## Finding the biaxial strain in the (001) plane that gives Al3SbAs2 (I-4m2) its target maximum zone-centre phonon frequency without LO shift

This search fixes the biaxial strain in the (001) plane for which Al3SbAs2 (I-4m2) reaches a maximum zone-centre phonon frequency without LO shift of 368.10 cm⁻¹, give or take 1.00 cm⁻¹. Calculations: r2SCAN, the unnamed code. We can run the calculations only at -2, -1, 0, +1 and +2 %.

The run at 0 % gives 374.24 cm⁻¹. The result lies above the target. To find out which way to go, we run at +1 % and get 368.17 cm⁻¹. This is within the tolerance, so the search stops here.